Which pressure gives Hf2TiO6 (Immm) a lattice parameter b of 4.990 Å, to within 0.002 Å? Runs with MACE-MPA-0 in MACE 0.3.16 settle the question. You can run the calculation only at 0, 2, 4 and 8 GPa.

A first calculation at 0 GPa gives 5.004 Å. So far the result is too high. We know that pressure usually shortens the lattice parameters. This tells us which side to search, and the next run uses 4 GPa, which gives 4.978 Å. A straight line through the two latest points meets the target at roughly 2.2 GPa. At 2 GPa, the nearest setting, the result is 4.991 Å. That meets the target within the tolerance. The search ends here, after three runs.